Among 9 crystals of space group P-3m1, I searched for the one whose refractive index is 2.44, with a tolerance of 0.02. I calculated the refractive index for each candidate in turn using PBEsol in VASP. From earlier calculations, I already knew the band gap of each candidate. These values are listed here:

```
candidate   band gap (eV)
LaScO3               2.91
La2SO2               2.97
Sr3HfTi2O9           2.21
Hf2GeO6              2.18
CsMo2BO8             3.42
ScAlCu2O4            1.89
KTlCl2               3.53
LuF3                 6.50
Ba2SnS3              1.40
```

I chose the next candidate based on earlier results for crystals of space group P-3m1, where a larger band gap usually comes with a lower refractive index.

I started with LuF3, which gave 1.57. Because the result was too low, I looked for a smaller band gap and chose La2SO2 at 2.97 eV. I got 2.32. From a linear estimate based on the last two results, the target should lie near a band gap of 2.41 eV. The closest remaining candidate was Sr3HfTi2O9, at 2.21 eV, which gave 2.36. This was too low, so I chose a crystal with a smaller band gap next: ScAlCu2O4, whose band gap is 1.89 eV. It gave 2.43. I took this crystal as the answer, having made four runs.